## Minimum direct gap among crystals of space group R3m

Among 11 crystals of space group R3m, which has a minimum direct gap of 0.8 eV, within 0.2 eV? We calculate the minimum direct gap for one candidate after another with PBE in VASP.

The table lists the volume per atom of every candidate, taken from earlier calculations.

| candidate | volume per atom (Å³) |
|---|---|
| Al2Ga2Sb3As | 28.486 |
| Sc2AlIn2N5 | 11.535 |
| Si4GeSnN8 | 9.567 |
| Al3InAs4 | 24.958 |
| PbZrO3 | 15.062 |
| MgZn4Te5 | 30.472 |
| CsLiNb2O6 | 14.268 |
| Si3GeO8 | 18.230 |
| LiAlO2 | 9.022 |
| Zn5Te4S | 27.606 |
| ScZnInO4 | 13.088 |

In earlier results for crystals of space group R3m, crystals with a larger volume per atom mostly have a smaller minimum direct gap. This rule, which applies to crystals of space group R3m, directs the search. Start with CsLiNb2O6. The result is 3.1 eV. The result exceeds the target. We therefore choose Al3InAs4, whose volume per atom is larger (24.958 Å³), and obtain 0.8 eV. This is the required crystal. The search took two runs.